Which of these 10 crystals that contain selenium reaches an effective hole mass of 0.358 mₑ, to within 0.020 mₑ? To find out, we run PBEsol calculations in GPAW, one crystal after another. Each candidate's band gap is known from previous calculations and is listed below.

| candidate | structure | band gap (eV) |
|---|---|---|
| LiY3TeSeS3 | P-6 | 1.568 |
| CdHgSnSe2S2 | C2 | 0.774 |
| Zn2Cd2TeSe3 | Pm | 0.684 |
| Mg2HgSe2S | I-4m2 | 1.075 |
| LiIn2AuSe4 | I-4 | 0.307 |
| Al3GaTeSeS2 | P1 | 1.529 |
| Sr3SeO2 | P-3m1 | 1.539 |
| Zn8Te7Se | Pmm2 | 1.029 |
| Mg2Cd2HgSe4S | Pm | 0.490 |
| Zn2Cd2Se3S | Pm | 0.859 |

Among crystals that contain selenium, a larger band gap has mostly gone with a larger effective hole mass in earlier results, and the search uses this to choose candidates. The first candidate is Sr3SeO2, and its effective hole mass comes out at 0.595 mₑ. That is too high, so we move to a crystal with a smaller band gap: Mg2HgSe2S, at 1.075 eV. It gives 0.348 mₑ. Since the value is within the tolerance, this is the crystal the search was meant to find.